### The thickness of a film with (11-20) faces at which TiW2CN2 (P-6m2) reaches a chosen density of states near the Fermi level

The aim of this search is to find the thickness of a film with (11-20) faces at which the density of states near the Fermi level of TiW2CN2 (P-6m2) reaches 0.688 states/eV per atom, within 0.010 states/eV per atom. The question is answered with PBEsol calculations in the unnamed code. Runs can be carried out only at 4.3, 5.7, 7.2 and 8.6 Å, so the answer has to be found among these settings.

The search begins at 8.6 Å, where the result is 0.522 states/eV per atom. With the first run at an extreme setting and its value too low, all remaining choices lay on one side. Of these, 5.7 Å was taken next. Its result was 0.687 states/eV per atom. This result lies close enough to the target, so no further runs are needed.